This page records a search among 13 crystals that contain sodium for a density of 5.5 g/cm³ (tolerance 0.2 g/cm³). Calculations were done one by one with r2SCAN in the unnamed plane-wave code. For each candidate the mean atomic mass is already known and given here.

| candidate | structure | mean atomic mass (u) |
|---|---|---|
| NaCu2 | cubic Laves | 50.03 |
| NaSrHg2 | Heusler | 127.95 |
| Na4Zn3HgAs4 | I-42m | 65.70 |
| NaScBi2Sb2 | Pm | 121.57 |
| Na2PtO2 | Immm | 54.61 |
| NaLiIn4Ag2S8 | C2 | 60.09 |
| Na2Au2TeSe | P4mm | 107.75 |
| Na3NbO8 | I-42m | 24.16 |
| Na2H3 | R-3c | 9.80 |
| Na3CuI4 | P-43m | 80.01 |
| KNaH2Se2 | Pm | 37.01 |
| Na2LiLu3Rh3Sb3 | Imm2 | 104.32 |
| Na2MoO4 | spinel | 29.42 |

Earlier results for crystals that contain sodium show that those with a higher mean atomic mass mostly have a higher density. I used this to guide the choice.

1. First candidate: Na2MoO4, with 3.7 g/cm³.
2. That is too low, so next is a crystal with a higher mean atomic mass: Na2PtO2, with 54.61 u. It gives 6.7 g/cm³.
3. Linear estimate: mean atomic mass of about 44.53 u. Nearest candidate left: NaCu2 (50.03 u), result 5.5 g/cm³.

That matches the target of 5.5 g/cm³ within the tolerance, so this crystal is the one, found after three runs.